### Selecting one of the crystals of space group P31m by its formation energy

The task is to find, among 9 crystals of space group P31m, one with a formation energy of -0.473 eV/atom ± 0.010 eV/atom. Candidates are calculated one after another with HSE06 in the unnamed code.

The mean nearest-neighbour distance of each candidate is known from earlier calculations and is listed in the table below.

```
candidate    mean nearest-neighbour distance (Å)
NbV5C3                                    2.0016
LiAl3Ag2Te6                               2.7630
Hf5NbC3                                   2.2347
Al2GaAg3S6                                2.4166
AlGa2Ag3S6                                2.4229
Ga6As5N                                   2.2445
Ta5NbC3                                   2.1803
Li2Al3AgTe6                               2.7618
Ti5NbC3                                   2.1054
```

The choice of candidates is guided by a trend seen in earlier results for crystals of space group P31m: where the mean nearest-neighbour distance is larger, the formation energy is mostly higher as well.

We start with Li2Al3AgTe6. Its formation energy comes out as -0.598 eV/atom.

Since the value is too low, the next crystal should have a larger mean nearest-neighbour distance. The choice is LiAl3Ag2Te6, at 2.7630 Å, and it yields -0.478 eV/atom.

The deviation is within the tolerance. The crystal sought has therefore been found after two runs.